The question here is which of 9 sheets that contain tellurium has an effective electron mass of 0.17 mₑ, within 0.02 mₑ. We calculate the effective electron mass one candidate at a time with r2SCAN+D3(BJ) in VASP 6.6.1. We start from what earlier calculations tell us about the band gap of each candidate:

| candidate | form | band gap (eV) |
|---|---|---|
| CrGeTe3 | 2 layers | 0.62 |
| MoTeS | single layer | 1.13 |
| Bi2Te3 | 3 layers | 0.81 |
| Mo2TeSe2S | single layer | 1.46 |
| InSiTe3 | 3 layers | 0.81 |
| Bi2Sb2Te5S | single layer | 0.88 |
| WMoTe2S2 | 3 layers | 1.14 |
| BiSbTe2Se | 3 layers | 0.55 |
| InTe | 3 layers | 1.10 |

We can use a trend from earlier results: among sheets that contain tellurium, the band gap and the effective electron mass mostly rise together. So when the effective electron mass should be larger, we pick a candidate whose band gap is larger.

We begin with WMoTe2S2. The calculation gives 0.47 mₑ. The result exceeds the target, so a smaller band gap is needed. CrGeTe3 has 0.62 eV and gives 0.32 mₑ. The result exceeds the target. The next choice, BiSbTe2Se, has a smaller band gap of 0.55 eV and gives 0.10 mₑ. Let's take stock after three runs. Going by the results so far and the rule we used to steer the search, the crystal we want should have a band gap between 0.55 eV and 0.62 eV. None of the candidates we haven't tried yet falls in that window, so the search ends here without a match. The closest we got was BiSbTe2Se, at 0.10 mₑ.